C (diamond) and the pressure needed for a target band gap

We look for the pressure that brings the band gap of C (diamond) to 4.123 eV, within 0.005 eV, using PBEsol calculations in Quantum ESPRESSO. Only the settings 0, 5, 10, 15 and 20 GPa are available for calculation.

At 20 GPa, the calculation returns 4.134 eV.

No setting lies past the first one, and that first run gives a value that is too high. The search therefore turns to the remaining side and tries 10 GPa, which produces 4.088 eV.

With 10 GPa and 20 GPa on either side of the target, we choose 15 GPa between them and obtain 4.111 eV.

Between 15 GPa and 20 GPa, which are adjacent settings, the result passes through 4.123 eV somewhere, but neither setting lands close enough. 20 GPa gets nearest, at 4.134 eV. A straight-line estimate places the crossing at about 17.6 GPa.